To identify, among 15 crystals of space group R-3m, a crystal with a maximum zone-centre phonon frequency without LO shift of 147.3 cm⁻¹ to within 20.0 cm⁻¹, r2SCAN calculations in the unnamed plane-wave code are carried out for one candidate after another.

For each candidate the mean nearest-neighbour distance has been computed before, and the results are set out here.

| candidate | mean nearest-neighbour distance (Å) |
|---|---|
| Ca2AuBrO2 | 2.278 |
| Au3Pt2 | 2.840 |
| Cs4HfGeCl12 | 2.672 |
| Cs2Ge2O3 | 2.249 |
| BaHgS2 | 2.524 |
| CuBiO2 | 1.951 |
| Nb2W3 | 2.760 |
| LiScS2 | 2.599 |
| Sr2N | 2.600 |
| Mg2Ni3N | 2.307 |
| SnPb6S7 | 2.970 |
| CoPtO2 | 1.921 |
| Sn2Pb3Se5 | 3.049 |
| ZnAl | 2.731 |
| NiRu | 2.565 |

Among crystals of space group R-3m, a larger mean nearest-neighbour distance has generally gone together with a lower maximum zone-centre phonon frequency without LO shift in earlier results. The search makes use of this.

The calculation for Nb2W3, the first candidate, yields 248.1 cm⁻¹. To lower the result, a candidate with a larger mean nearest-neighbour distance is needed, and SnPb6S7 (2.970 Å) is calculated next, giving 237.1 cm⁻¹. This is too high, so a crystal with a larger mean nearest-neighbour distance is taken next: Sn2Pb3Se5, whose mean nearest-neighbour distance is 3.049 Å. It gives 154.4 cm⁻¹. This crystal therefore meets the requirement, and the search is complete.